Screening crystals that contain nitrogen for a target electronic permittivity

This search looked for a crystal among 8 crystals that contain nitrogen whose electronic permittivity was 4.727 to within 0.200. Each candidate was calculated separately with PBE in VASP.

Earlier calculations had already given band gap for every candidate. These values are listed below.

```
candidate       band gap (eV)
AlGaInBN4 (Pm)          1.435
Li4HN (I4_1/a)          1.978
AlB3N4 (R3m)            2.922
Si2GeN4 (R3m)           2.538
Sc2AlInN4 (Cm)          1.313
NbNO (I4_1md)           1.140
H4NF (P6_3mc)           5.955
ScAl5N6 (R32)           2.759
```

Earlier results for crystals that contain nitrogen showed that those with a larger band gap mostly had a lower electronic permittivity. This guided the choice of candidates.

The first candidate was AlGaInBN4, with an electronic permittivity of 6.267. To bring the value down toward the target, Si2GeN4 was taken next for its larger band gap of 2.538 eV. The result was 5.792. Being too high, the value called for a crystal with a larger band gap. AlB3N4, at 2.922 eV, was chosen and gave 4.829. This crystal met the tolerance, and the search ended with it. In total, three runs were made.